### Crystals of two elements: a search on effective hole mass

There are 8 crystals of two elements to choose from. We want one whose effective hole mass is 0.18 mₑ, to within 0.02 mₑ. The effective hole mass is calculated for each candidate in turn, with GPAW at the GLLB-SC level. Structure relaxation was done separately, with HSE06.

For each candidate, the minimum direct gap is known from earlier calculations. The table lists these values.

```
candidate           minimum direct gap (eV)
BaO (rock salt)                         4.6
BeTe (zinc blende)                      4.9
BeSe (zinc blende)                      6.0
InP (zinc blende)                       1.4
SiC (P6_3mc)                            4.7
AlN (wurtzite)                          6.5
CaF2 (fluorite)                        13.1
ZnTe (zinc blende)                      1.9
```

For crystals of two elements, earlier results link minimum direct gap and effective hole mass. A larger minimum direct gap usually means a larger effective hole mass. The choice follows that link. The search begins with CaF2, which gives 0.67 mₑ. The result is above the target. The next candidate should have a smaller minimum direct gap. We take AlN, whose minimum direct gap is 6.5 eV, and get 0.76 mₑ. The rule of thumb fails for AlN. Its result moved away from the target, so the minimum direct gap is not the whole story. Since the value is too high, we look for a smaller minimum direct gap. InP has 1.4 eV. It gives 0.17 mₑ. This is the crystal the search was after. It took three runs to find it.